Here we have 13 crystals of space group P3m1, and we want the one whose effective hole mass is 0.79 mₑ, give or take 0.03 mₑ. The effective hole mass of each candidate gets calculated with PBE in FLEUR MaX-R8.1, one after the other. Before any of these calculations, the crystal structures had been relaxed with PBEsol, which is another method.

Earlier calculations have the minimum direct gap for all the candidates, listed below.

| candidate | minimum direct gap (eV) |
|---|---|
| ZnSiN2 | 0.78 |
| CuSbS2 | 0.38 |
| MgCdHgSe3 | 0.31 |
| Al3AsP2 | 2.42 |
| AlAgS2 | 1.99 |
| LuAl3N4 | 2.96 |
| MgZnGeO3 | 1.08 |
| Ga2BP3 | 0.91 |
| MgZn2S3 | 2.37 |
| ZnBeS2 | 3.31 |
| NaSbTeSe | 0.37 |
| SrAlGeH | 1.33 |
| Pb2SeS | 1.14 |

We can lean on earlier results here. For crystals of space group P3m1, a larger minimum direct gap mostly comes with a larger effective hole mass.

1. The first candidate is Ga2BP3, and it gives 0.25 mₑ.
2. The result lies below the target. The next candidate therefore has a larger minimum direct gap, namely AlAgS2 at 1.99 eV, and gives 0.77 mₑ.

So this is the crystal we were looking for.